# Setting the lattice parameter c of CsLiPb2Cl6 (P4/mmm) by pressure

Task: find the pressure at which the lattice parameter c of CsLiPb2Cl6 (P4/mmm) reaches 11.05 Å, within 0.03 Å. Calculations use PBE in VASP 6.6.1. Results can be obtained only for 0, 1.5, 3, 4.5 and 6 GPa.

Start at 0 GPa. Result: 11.41 Å.

It is known that pressure usually shortens the lattice parameters. The value is too high, so 3 GPa is the next setting. It gives 11.06 Å.

This is within the tolerance. The search ends after two runs.